At which share of Pt replaced by Ir does the mean nearest-neighbour distance of Pt (fcc) come to 2.711 Å, within 0.003 Å? Calculations with PBEsol, run in VASP, are used to settle this. Runs are possible only at the following settings: 0, 25, 50, 75 and 100 %.

At 25 %, the starting point, the result is 2.754 Å.

The value lies above the target. Since one run alone does not reveal the direction, a second run is made at 75 %, which gives 2.725 Å.

The linear estimate from the last two runs is about 99 %. Taking the nearest available setting, 100 %, the calculation gives 2.710 Å.

Since the result falls inside the tolerance, the search is complete after three runs.